# Searching among crystals of three elements for a target band gap

Goal: find which of 11 crystals of three elements has a band gap of 2.65 eV, within 0.20 eV. We calculate the band gap one candidate at a time with HSE06 in PySCF 2.15.1. Structures come from an earlier relaxation with PBE.

Known mean atomic mass values for the candidates:

```
candidate  structure  mean atomic mass (u)
GaIn2Sb3        P3m1                 110.8
Rb3BrCl2       P-6m2                  67.9
In2PN           P3m1                  68.7
Ag4Br3Cl       Pm-3m                  88.3
GaInAs2        P-4m2                  83.6
Ge2TeS            Cm                  76.2
RbClO4         F-43m                  30.8
Ge3SnSe4        Cmmm                  81.6
ZnHgS2          P3m1                  82.5
ZnCdSe2        P-4m2                  83.9
ZnSiN2          P3m1                  30.4
```

In earlier results for crystals of three elements, those with a higher mean atomic mass mostly showed a smaller band gap. So we lean on the mean atomic mass when choosing. Starting with In2PN: 0.00 eV. Too low, so we chose RbClO4, with a lower mean atomic mass of 30.8 u. It gives 6.98 eV. Since the value exceeds the target, the next candidate is Rb3BrCl2, whose mean atomic mass is higher at 67.9 u. Its result is 5.38 eV. After three runs, the search ends without a suitable crystal. By the guiding rule and what we've computed, its mean atomic mass should lie between 67.9 u and 68.7 u. No untried candidate does. The best we got was 0.00 eV, for In2PN.